Here the search runs over 16 crystals that contain zinc: the aim is a band gap of 7.4 eV, within 0.2 eV, and each candidate is calculated on its own with HSE06@PBE in GPAW. The crystal structures had already been relaxed with PBEsol before these calculations were made. The candidates and their known values of mean atomic mass are these:

| candidate | structure | mean atomic mass (u) |
|---|---|---|
| Mg2Zn3CdO6 | P3m1 | 38 |
| ZnCdHg10Te12 | P1 | 155 |
| Sr2ZnTeO6 | Fm-3m | 46 |
| Mg3ZnCd4Te8 | I-4m2 | 101 |
| Zn4Se3S | Cm | 66 |
| Zn2InAgTe4 | I-42m | 108 |
| Zn2CdHgS4 | P3m1 | 72 |
| ZnWO4 | P2/c | 52 |
| MgZnF4 | I4_1md | 28 |
| Li2ZnSnS4 | I-42m | 41 |
| ZnHgSiSe2S2 | P-4 | 74 |
| SrZnF4 | P4/mmm | 38 |
| MgZn2S3 | P3m1 | 42 |
| Zn5Te4Se | I-4 | 92 |
| ZnBe2Cd3S6 | P1 | 51 |
| Na3LiZn2S4 | Imm2 | 33 |

Among crystals that contain zinc, a higher mean atomic mass has usually gone together with a smaller band gap. That pattern steers the search.

The search opens with Sr2ZnTeO6, and the result is 3.1 eV.

To bring the value up, the next choice has a lower mean atomic mass: Na3LiZn2S4, at 33 u, giving 2.6 eV.

Na3LiZn2S4 goes the wrong way, which shows that the mean atomic mass alone does not decide the outcome. The search continues. Since the value is below the target, a crystal with a lower mean atomic mass comes next. MgZnF4, whose mean atomic mass is 28 u, yields 7.3 eV.

This is the crystal being sought, so the search ends here.